ZrN (rock salt) and share of Zr replaced by Hf: a step-by-step search for a wanted volume per atom

The task is to find the share of Zr replaced by Hf at which ZrN (rock salt) has a volume per atom of 11.962 Å³, give or take 0.020 Å³. We use PET-OMat-S in UPET 0.3.1 and try one setting after another. Only 0, 25, 50, 75 and 100 % are available as settings for the runs, and any answer must be chosen from among them.

At 75 %, the starting point of the search, the result is 11.767 Å³. The value falls short of the target, but we need a second point to see the trend. At 25 % we obtain 12.009 Å³. With the target enclosed by the results at 25 % and 75 %, we calculate at 50 % in between and obtain 11.887 Å³. The target 11.962 Å³ lies between the results for 25 % and 50 %, which are neighbouring settings, yet neither result falls within the tolerance. The closer of the two is 25 %, with 12.009 Å³. A straight line between the two results would reach the target at about 35 %.